The aim is to find the biaxial strain in the (001) plane at which HfSnSe2S2 (Cm) has a density of 5.50 g/cm³ to within 0.01 g/cm³. Each run is a MACE-MPA-0 calculation in MACE 0.3.16. Only 0, +0.8, +1.6 and +2.4 % can be used as settings for the runs.

The first run, at 0 %, gives 5.58 g/cm³.

The search moves to +1.6 %, because the value is too high and stretching a crystal usually lowers its density. The result there is 5.44 g/cm³.

A straight line through the last two runs reaches the target at about +0.91 %. The nearest available setting is +0.8 %, which gives 5.51 g/cm³.

The tolerance is met, and the search concludes.